We want to find the pressure that brings the lattice parameter c of MgGeAs2 (I-42d) to 10.6948 Å, with a tolerance of 0.0300 Å, using LDA calculations in VASP 6.6.1. In this exercise the calculations can be carried out only at the settings 0, 1.5, 3 and 4.5 GPa, so the answer must be chosen from among these values.

The first run, at 0 GPa, gives 10.9868 Å. At this stage the value is too high. It is known that pressure usually shortens the lattice parameters, and so the setting 3 GPa should bring the value closer to the target. The run gives 10.7410 Å.

We are closer but not yet there, so we continue in the same direction to 4.5 GPa, where we find 10.6156 Å. Both neighbouring settings, 3 GPa and 4.5 GPa, miss the target of 10.6948 Å, one from each side, and neither comes within the tolerance. We therefore take the closer, 3 GPa, with 10.7410 Å. A linear estimate between the two results suggests that the target would be met at about 3.6 GPa, a setting not among those available.

For reference, every run from this exercise is collected in the following table in the order it was carried out.

| pressure (GPa) | c (Å) |
|---|---|
| 0 | 10.9868 |
| 3 | 10.7410 |
| 4.5 | 10.6156 |